The aim is to find the biaxial strain in its plane at which the minimum direct gap of Mo2SeS3 (single layer) equals 2.311 eV to within 0.020 eV. Calculations were performed with GLLB-SC in GPAW 26.7.0. Structural relaxation was carried out beforehand with PBE. Within this data set, the setting takes the values -0.8, 0, +0.8 and +1.6 % only.

The first run, at 0 %, gives 2.197 eV.
This is below the target. A single run does not show which direction to take, so a second run was made at −0.8 %, giving 2.315 eV.
The result agrees with the target of 2.311 eV within the tolerance, so no further runs were made.
The setting that would give exactly 2.311 eV, interpolated between the runs, is about −0.773 %.